# The biaxial strain in the (001) plane at which BaSrHf2O6 (P4/mmm) attains a given density

The task is to find the biaxial strain in the (001) plane that brings the density of BaSrHf2O6 (P4/mmm) to 7.74 g/cm³, within 0.02 g/cm³, with PET-MAD-S 1.6 calculations in UPET. No settings other than -0.8, 0, +0.8 and +1.6 % were accessible to the calculations.

Starting at 0 %, the result is 7.90 g/cm³. It is known that stretching a crystal usually lowers its density. As the current value is too high, the next run uses +1.6 % and gives 7.71 g/cm³. Since the target falls between the results at 0 % and +1.6 %, the next run is at +0.8 %, which gives 7.80 g/cm³. The target of 7.74 g/cm³ lies between the results for the neighbouring settings +0.8 % and +1.6 %, yet neither comes within the tolerance. The closer is +1.6 %, with 7.71 g/cm³, and a straight line between the two results reaches the target at about +1.33 %.